Among 11 crystals that contain oxygen, one with a density of 3.74 g/cm³, within 0.20 g/cm³, is sought. Calculations with PBE+D3(BJ) in VASP 6.6.1 are run one candidate at a time.

For each candidate, the known mean atomic mass is shown in the table.

| candidate | structure | mean atomic mass (u) |
|---|---|---|
| GeSb2O5 | Imm2 | 49.5 |
| Sc2CO5 | Imm2 | 22.7 |
| LaBiTe2O | P4/nmm | 123.8 |
| TiAlO3 | P3m1 | 24.6 |
| CdBiClO2 | P2_1/m | 77.8 |
| CdCu2Sn3O6 | P4mm | 57.6 |
| Hg2SnPbO5 | P3m1 | 89.7 |
| Cd2Bi2BrClO4 | Pm | 82.2 |
| YBiTeO2 | I4mm | 91.5 |
| LiTi3O6 | P-3m1 | 24.7 |
| ZrHfO4 | P-3m1 | 55.6 |

Earlier results for crystals that contain oxygen show a trend. Those with a higher mean atomic mass mostly have a higher density. We use this to guide the choice. For CdCu2Sn3O6, the first candidate, the calculated density is 6.49 g/cm³. Since the value is too high, we move to a lower mean atomic mass. The candidate is Sc2CO5 (22.7 u), which gives 3.26 g/cm³. A straight line through the last two results puts the target at a mean atomic mass of about 27.9 u. Of the candidates left, LiTi3O6 comes nearest, with 24.7 u. It gives 3.83 g/cm³. This crystal meets the target. The search took three runs.